# Films with (010) faces: selection by electron affinity

Among 10 films with (010) faces, one is sought whose electron affinity lies within 0.100 eV of 4.256 eV. The electron affinity is obtained candidate by candidate from PBE calculations in Quantum ESPRESSO 7.5. For each candidate, the band gap has already been calculated. The values are as follows.

| candidate | crystal structure | film | band gap (eV) |
|---|---|---|---|
| YF3(010) | Pnma | 6.9 Å | 7.082 |
| YScInN3(010) | Imm2 | 4.7 Å | 1.358 |
| ScGaN2(010) | Pmmn | 4.5 Å | 1.814 |
| AlAgTeSe(010) | Cc | 4.4 Å | 2.638 |
| Si2Ge2SnC(010) | Cm | 7.4 Å | 0.304 |
| Sc2AlInN4(010) | C2/m | 6.4 Å | 0.493 |
| NaLiCl2O8(010) | Amm2 | 10.2 Å | 5.424 |
| Hg3TeSe2(010) | Imm2 | 6.8 Å | 0.486 |
| Ca2HF3(010) | – | 8 Å, H at the surface | 3.226 |
| GaInN2(010) | Cm | 6.8 Å | 0.878 |

In earlier results for films with (010) faces, those with a larger band gap have mostly shown a smaller electron affinity. The search makes use of this. The first calculation, for Sc2AlInN4(010), yields 3.442 eV. The value lies below the target, so Si2Ge2SnC(010), whose band gap of 0.304 eV is smaller, is calculated next, giving 4.275 eV. This crystal meets the target within the tolerance and is the one sought, found after two runs.